Find which of 13 crystals of three elements has a density within 0.300 g/cm³ of 10.560 g/cm³. Each candidate is calculated in turn, using HSE06 in the unnamed code.

For every candidate the mean atomic mass is known in advance:

| candidate | structure | mean atomic mass (u) |
|---|---|---|
| HgPbTe2 | P-4m2 | 165.7 |
| SrZn2O3 | Cmmm | 44.4 |
| Al5InP6 | C222 | 36.3 |
| Ge3Sn2C | Imm2 | 77.9 |
| TiZnO3 | R3c | 32.2 |
| LiTaO3 | R3c | 47.2 |
| ZrCuGe2 | P4/nmm | 75.0 |
| Ge2N2O | Cmc2_1 | 37.9 |
| TiTaN | P4/nmm | 80.9 |
| Mg4TeSe3 | Pm-3m | 57.7 |
| Ti2NbGe6 | C222 | 69.4 |
| MnAlCu2 | Heusler | 52.3 |
| CoNiPt4 | P4/nmm | 149.7 |

For crystals of three elements, earlier results show the density is mostly higher where the mean atomic mass is higher. That points the way. Candidate 1 is TiZnO3, with a density of 5.234 g/cm³. Below target, so the next candidate has a higher mean atomic mass. This is TiTaN, at 80.9 u, giving 10.703 g/cm³. The result agrees with the target of 10.560 g/cm³ within the tolerance, so this is the crystal sought.